Screening crystals that contain tellurium by bulk modulus

Which of 8 crystals that contain tellurium has a bulk modulus of 33.57 GPa, within 0.30 GPa? The bulk modulus is calculated with rVV10 in the unnamed code for one candidate at a time. Listed below is the volume per atom of each candidate, taken from earlier calculations.

| candidate | volume per atom (Å³) |
|---|---|
| W2Te3Se (P3m1) | 25.22 |
| WTe2 (CdI2 type) | 26.78 |
| ZrTeSe (P6_3mc) | 29.03 |
| Ga2TeSe2 (R-3m) | 24.82 |
| In2GeBi2Te7 (P-3m1) | 33.36 |
| GaInGe2Te6 (P312) | 32.05 |
| GeBi3SbTe7 (P3m1) | 34.34 |
| W4Te7Se (P3m1) | 25.92 |

Among crystals that contain tellurium, a larger volume per atom has mostly gone with a lower bulk modulus in earlier results, and this guides the search.

The search starts with Ga2TeSe2, which gives 38.46 GPa.

Too high a result calls for a larger volume per atom, and WTe2, with 26.78 Å³, gives 39.19 GPa.

Here the rule of thumb fails: WTe2 moved the result away from the target, and the volume per atom is clearly not all that counts. The search proceeds. Since the result is too high, the next candidate has a larger volume per atom. This is GaInGe2Te6, at 32.05 Å³, and it gives 27.50 GPa.

Linear estimation from the last two results suggests a volume per atom of about 29.31 Å³. Nearest among those left is ZrTeSe, with 29.03 Å³, which gives 33.50 GPa.

Since this is within the tolerance of the target value, this crystal is the one that was looked for, found after four runs.